Goal: find among 11 films with (100) faces one with a density of states near the Fermi level of 0.74 states/eV per atom within 0.03 states/eV per atom. Candidates are calculated one after another using PBE in Quantum ESPRESSO 7.5.

For each candidate, the mean nearest-neighbour distance is already known from earlier calculations. The values are:

```
candidate	crystal structure	film	mean nearest-neighbour distance (Å)
Co3NiSi4(100)	P2_1	8.9 Å	2.265
NiPdGe(100)	P4/nmm	7.3 Å	2.414
MnCoSi(100)	Pnma	11.4 Å	2.320
La2BiO2(100)	I4/mmm	4.1 Å	2.516
VO2(100)	P4_2/mnm	6.9 Å	1.839
WSiGe(100)	I4mm	6.6 Å	2.593
VCoNiSi6(100)	I4mm	3.6 Å	2.349
PdIr2(100)	I4/mmm	5.5 Å	2.634
MnO2(100)	rutile	6.7 Å	1.856
CaN2(100)	I4/mmm	3.6 Å	1.625
NbPd3(100)	I4/mmm	3.9 Å	2.640
```

Guide for this search: among films with (100) faces, those with a larger mean nearest-neighbour distance mostly have a higher density of states near the Fermi level. This comes from earlier results.

Starting candidate: VCoNiSi6(100), with 0.50 states/eV per atom.

The result is below the target. La2BiO2(100) has a larger mean nearest-neighbour distance (2.516 Å) and is tried next. It gives 0.43 states/eV per atom.

La2BiO2(100) went the wrong way. So the mean nearest-neighbour distance alone does not decide the result. The search continues. Because the last result is too low, NbPd3(100) was taken next, as its mean nearest-neighbour distance of 2.640 Å is larger, and the calculation gives 1.21 states/eV per atom.

Linear estimate: mean nearest-neighbour distance about 2.565 Å. Closest left: WSiGe(100), at 2.593 Å. Value: 0.76 states/eV per atom.

Done. WSiGe(100), with 0.76 states/eV per atom. Total: four runs.